## Control of the mean nearest-neighbour distance of CsPbI3 (cubic perovskite) through the pressure

Using PBEsol in VASP, we searched for the pressure at which CsPbI3 (cubic perovskite) has a mean nearest-neighbour distance of 3.284 Å, within 0.005 Å. Only 0, 0.5, 1 and 2 GPa are available as settings for the runs.

A first calculation at 0 GPa yields 3.390 Å.

The current result is too high. Because pressure usually brings the atoms closer together, the search moved to 0.5 GPa, which gave 3.360 Å.

A straight line through the last two runs points to about 1.77 GPa. The run at 2 GPa, the nearest setting, gives 3.287 Å.

This lies within the tolerance, which ends the search after three runs.